The lattice parameter b of Zr2HfTiN4 (P2/m) depends on the share of N replaced by S. We look for the share of N replaced by S at which it equals 3.2209 Å, within 0.0060 Å. All runs use r2SCAN in the unnamed plane-wave code. Runs are possible only at the settings 0, 6.25, 12.5 and 25 %.

A first calculation at 25 % yields 3.3000 Å. The first setting lies at the end of the range. Its value is too high. So the search continues on the one side that is left, with 6.25 %. This gives 3.2184 Å. The value matches the target within the tolerance. The search is complete after two runs. For exactly 3.2209 Å, interpolation between the runs suggests about 6.82 %.